The biaxial strain in the (10-10) plane at which the in-plane stress of SiO2 (P6_3/mmc) equals −3.833 GPa, to within 0.400 GPa, is found by calculations in UPET 0.3.1 with PET-MAD-S 1.6. Admissible settings: -1.6, -0.8, +0.8 and +1.6 %. No intermediate values can be computed.

The search begins at +1.6 %, where the value is 3.653 GPa.

The current result is too high. It is known that more stretching needs more tensile stress. The search therefore moves to −0.8 %, which yields −1.823 GPa.

A straight line through the last two runs reaches the target at about −1.68 %. The nearest available setting is −1.6 %, which gives −3.663 GPa.

This meets the target −3.833 GPa within the tolerance. The search ends, having taken three runs.

The runs described above are listed below in the order in which they were made.

```
strain (%),in-plane stress (GPa)
1.6,3.653
-0.8,-1.823
-1.6,-3.663
```